In this example we search 9 crystals of space group R-3m that contain tantalum for a formation energy of 0.1405 eV/atom, allowing 0.0300 eV/atom, and we calculate the formation energy of one candidate at a time with PET-OMAD-S in UPET 0.3.1.

The table below gives the volume per atom of every candidate, taken from earlier calculations.

```
candidate,volume per atom (Å³)
TaRu,15.8
Ta2Nb3C5,11.0
ZrTa2B6,9.3
YTaC2,12.8
TaMo2B6,8.8
Ta3Al4C6,11.1
TiTa,17.4
Ti2TaB6,8.6
Ta2VMoC4,10.2
```

Earlier results for crystals of space group R-3m that contain tantalum show that those with a larger volume per atom mostly have a higher formation energy, and this guides our choice among the candidates. Our first choice is Ta2VMoC4, for which we obtain −0.4355 eV/atom. To raise the result, a candidate with a larger volume per atom is selected: TaRu (15.8 Å³), giving −0.0605 eV/atom. As the last result is too low, we pick TiTa, whose volume per atom of 17.4 Å³ is larger, and find 0.1363 eV/atom. The result lies close enough to the target of 0.1405 eV/atom, and this crystal is therefore the one sought.